## Screening tin-doped crystals that contain phosphorus to match a target substitution energy

In this example we had 11 tin-doped crystals that contain phosphorus and wanted to find one with a substitution energy of 0.5 eV, within 0.1 eV. We calculated the substitution energy with PET-OMat-S in UPET 0.3.1, one candidate at a time. The change in volume per atom of each candidate was already known from earlier calculations. We listed these values in the table below.

| candidate | crystal structure | defect | change in volume (%) |
|---|---|---|---|
| InBP2 | P-4m2 | Sn-doped, cell of 32 atoms | 0.2 |
| AlGaIn2As2P2 | Fmm2 | Sn-doped, cell of 32 atoms | 1.8 |
| B3AsP2 | Imm2 | Sn-doped, cell of 30 atoms | 2.0 |
| Al3AsPN | Imm2 | Sn-doped, cell of 30 atoms | 1.7 |
| InP | I-4m2 | Sn-doped, −0.5% biaxial strain in the (001) plane, cell of 32 atoms | 0.1 |
| Al3GaSb2AsP | Pm | Sn-doped, cell of 32 atoms | 0.2 |
| Al2AsP | R3m | Sn-doped, cell of 32 atoms | 1.3 |
| TaPO5 | C2/c | Sn-doped, cell of 28 atoms | 4.3 |
| AlInAsP | Pmm2 | Sn-doped, cell of 32 atoms | 1.7 |
| Al2In3P5 | R3m | Sn-doped, cell of 30 atoms | 1.9 |
| Al3InAs3P | Cm | Sn-doped, cell of 32 atoms | 0.2 |

From earlier results we knew that, for tin-doped crystals that contain phosphorus, the substitution energy mostly rose with the change in volume per atom. So when we needed a higher substitution energy, we looked at candidates with a larger change in volume per atom.

1. We began with Sn-doped Al3GaSb2AsP and obtained a substitution energy of 1.0 eV.
2. The last value was too high, so we looked for a smaller change in volume per atom. With 0.1 %, Sn-doped InP fit, and it gave 0.5 eV.

That was close enough, and we had found the crystal we were after.